Search among 9 films with (10-10) faces for a work function of 2.233 eV, within 0.100 eV. Method: PBEsol in GPAW, one candidate per run.

Earlier calculations give the following values of mean nearest-neighbour distance for the candidates.

| candidate | crystal structure | film | mean nearest-neighbour distance (Å) |
|---|---|---|---|
| NiPd(10-10) | – | 9 Å, Ni at the surface | 2.4960 |
| Cs5K2Y7(10-10) | – | 8 Å, K at the surface | 3.4918 |
| Cs5Na2Y7(10-10) | – | 8 Å, Na at the surface | 3.5135 |
| AuS(10-10) | – | 10 Å, S at the surface | 2.3652 |
| Fe2Si(10-10) | P-3m1 | 10.1 Å | 2.3424 |
| CsY(10-10) | – | 8 Å, Cs at the surface | 3.4875 |
| CsC8(10-10) | P6/mmm | 17.2 Å | 1.6192 |
| SiC(10-10) | NiAs type | 12.4 Å | 2.0002 |
| ZrTaNbP3(10-10) | – | 10 Å, Zr at the surface | 2.5269 |

Earlier results for films with (10-10) faces show that those with a larger mean nearest-neighbour distance mostly have a smaller work function. This guides the choice of candidates. Candidate 1, AuS(10-10): work function 5.651 eV. Too high. Next is Cs5K2Y7(10-10), with the larger mean nearest-neighbour distance of 3.4918 Å, giving 2.407 eV. A candidate with a larger mean nearest-neighbour distance should bring the value down. The next one is Cs5Na2Y7(10-10), whose mean nearest-neighbour distance is 3.5135 Å, and it gives 2.150 eV. This is the crystal that was sought. The search ends.